## Which pressure gives the wanted lattice parameter b for ScInSi2O7 (C2)

To find the pressure that gives ScInSi2O7 (C2) a lattice parameter b of 8.6162 Å (within 0.0100 Å), I ran SevenNet 0.13.0 with SevenNet-0 at several settings. We can only run it at 0, 3, 6 and 12 GPa.

First I tried 0 GPa. The result was 8.6863 Å. We are too high at this point. It is known that pressure usually shortens the lattice parameters. That points to 6 GPa, which gives 8.5459 Å. Drawing a straight line through the last two points gives about 3.0 GPa. The closest I could run was 3 GPa, which gave 8.6162 Å. This lies within the tolerance of the target. The search took three runs.

Here are all the runs, in the order I made them.

```
pressure (GPa)   b (Å)
0               8.6863
6               8.5459
3               8.6162
```